Screening crystals that contain chlorine by bulk modulus

The question is which of 13 crystals that contain chlorine has a bulk modulus of 12.28 GPa, to within 1.00 GPa. We answer it with PET-OMAD-S calculations in UPET 0.3.1, one candidate at a time.

The table below lists the volume per atom of each candidate from earlier calculations.

```json
[
  {"candidate": "Rb6BrCl5", "structure": "Cmmm", "volume per atom (Å³)": 30.112},
  {"candidate": "InCl", "structure": "Cmcm", "volume per atom (Å³)": 27.696},
  {"candidate": "Cs2BrCl", "structure": "P-3m1", "volume per atom (Å³)": 43.561},
  {"candidate": "LiPdClO6", "structure": "P312", "volume per atom (Å³)": 10.470},
  {"candidate": "Ca6AsPCl6", "structure": "P4/mmm", "volume per atom (Å³)": 25.811},
  {"candidate": "KHgCl3", "structure": "cubic perovskite", "volume per atom (Å³)": 28.431},
  {"candidate": "Sr4H4Br3Cl", "structure": "I4mm", "volume per atom (Å³)": 20.346},
  {"candidate": "Ba4I5Cl3", "structure": "Pm", "volume per atom (Å³)": 36.521},
  {"candidate": "SrHCl", "structure": "P6_3/mmc", "volume per atom (Å³)": 19.187},
  {"candidate": "KPbCl3", "structure": "cubic perovskite", "volume per atom (Å³)": 35.094},
  {"candidate": "Sn2SbCl", "structure": "P-6m2", "volume per atom (Å³)": 29.438},
  {"candidate": "CsSnI2Cl", "structure": "Pmmm", "volume per atom (Å³)": 40.473},
  {"candidate": "Cs2RbCl3", "structure": "P-3m1", "volume per atom (Å³)": 32.290}
]
```

For crystals that contain chlorine, earlier results link a larger volume per atom to a lower bulk modulus in most cases, which directs the search.

For KPbCl3, the first candidate, we obtain a bulk modulus of 24.86 GPa.

Being above the target, this points to a crystal with a larger volume per atom, and CsSnI2Cl, at 40.473 Å³, yields 17.44 GPa.

The value exceeds the target, and we choose Cs2BrCl, whose volume per atom is larger at 43.561 Å³. It gives 12.88 GPa.

The result identifies this crystal as the one sought.